## Searching crystals of two elements for a target volume per atom

I look for a volume per atom of 7.96 Å³, within 0.70 Å³, among 15 crystals of two elements. Each candidate is calculated separately with r2SCAN+D4 in the unnamed code.

The mean atomic mass of each candidate is already known:

```
candidate    structure  mean atomic mass (u)
ZnS             P6_3mc                 48.72
SiO2            rutile                 20.03
CaF2          fluorite                 26.02
GaAs          wurtzite                 72.32
CaF2              Pnnm                 26.02
GaSb          wurtzite                 95.74
InBi       zinc blende                161.90
CaF2            rutile                 26.02
GaP           wurtzite                 50.35
SiC             P6_3mc                 20.05
CdS        zinc blende                 72.23
SiC        zinc blende                 20.05
InAs       zinc blende                 94.87
MgF2            rutile                 20.77
CaF2              Pnma                 26.02
```

For crystals of two elements, I know from earlier results that the volume per atom is mostly larger when the mean atomic mass is higher. I pick candidates accordingly.

1. Starting with InBi: 38.11 Å³.
2. The result is above the target, so the next pick has a lower mean atomic mass. That is SiO2, with 20.03 u, and it gives 7.74 Å³.

This is the crystal I was looking for.